**Determination of the strain along [110] under uniaxial stress at which SrB6 (Pm-3m) attains a specified volume per atom**

The task is to find the strain along [110] under uniaxial stress at which SrB6 (Pm-3m) has a volume per atom of 10.254 Å³, to within 0.007 Å³. The answer is sought through PET-OMAD-S calculations in UPET. The available runs are limited to the settings -2.4, -1.6, -0.8 and 0 %.

A first run at 0 % gives 10.391 Å³. It is known that stretching a crystal usually gives it more volume. With the current value too high, the appropriate next setting is therefore -0.8 %, giving 10.341 Å³.

Drawing a straight line through the two latest results gives roughly -2.19 %. The run is made at -2.4 %, the nearest available, and returns 10.252 Å³. The result meets the target within the tolerance, and the search stops here, after three runs.